# Screening indium-doped crystals by substitution energy

Among 9 indium-doped crystals, which one reaches a substitution energy of 0.81 eV, within 0.07 eV? Calculations with PBEsol in VASP go through them one at a time.

Here is the change in volume per atom for each candidate, taken from earlier calculations.

```
candidate   crystal structure                                                               defect  change in volume (%)
Mg3CdS4                   R3m  In-doped, −1.5% biaxial strain in the (111) plane, cell of 32 atoms                 0.952
Sn4TeS7                   R3m                                           In-doped, cell of 24 atoms                -0.814
Al9Co7                  Pm-3m                                           In-doped, cell of 32 atoms                 2.039
Pb3SeS2                 P-3m1                                           In-doped, cell of 24 atoms                -1.357
CdO                 rock salt                                           In-doped, cell of 32 atoms                 0.462
Al4GaN5                   R3m                                           In-doped, cell of 40 atoms                 1.731
ZnCd2Te3                 P3m1                                           In-doped, cell of 24 atoms                 3.073
Si4GeSn2C5                 Pm                                           In-doped, cell of 24 atoms                -0.210
ZnBe3SeO3                  Pm                                           In-doped, cell of 32 atoms                 3.489
```

Earlier results for indium-doped crystals show that those with a larger change in volume per atom mostly have a higher substitution energy, which helps guide the choice.

The first candidate is In-doped CdO, with a substitution energy of -1.22 eV. That is too low, so a crystal with a larger change in volume per atom is next: In-doped ZnBe3SeO3, whose change in volume per atom is 3.489 %. It gives 1.40 eV. The last two results, taken on a straight line, suggest a change in volume per atom of roughly 2.807 %. Nearest to that among the rest is In-doped ZnCd2Te3 (3.073 %), giving 0.78 eV. This crystal meets the target, so the search is done.